**Tuning the band gap of YScInN3 (I4mm) by biaxial strain in the (100) plane**

For YScInN3 (I4mm), the question is which biaxial strain in the (100) plane gives a band gap of 0.53 eV, with a tolerance of 0.01 eV. The runs use LDA in ABINIT. The calculations start from structures that had already been relaxed with PBE. Calculations are available only at -3, -2, -1 and 0 %.

Starting at 0 %, the result is 0.59 eV.

The search began at the end of the range of settings, where the result came out too high. This leaves settings on one side only. With -1 % the calculation gives 0.53 eV. The result is within the tolerance, and with that the search is complete after two runs.